This section describes a search for the biaxial strain in the (010) plane that brings the volume per atom of Cd3Te2Se (Imm2) to 32.77 Å³, with a tolerance of 0.05 Å³. All runs use r2SCAN in VASP. Runs are possible at the following settings only: -1.5, -0.75, 0, +0.75 and +1.5 %.

At 0 %, a value of 33.02 Å³ is obtained in the first run. The value obtained so far is too high. Since stretching a crystal usually gives it more volume, the next run is made with -0.75 %, which gives 32.76 Å³. The target is thereby met within the tolerance, so no further runs are made.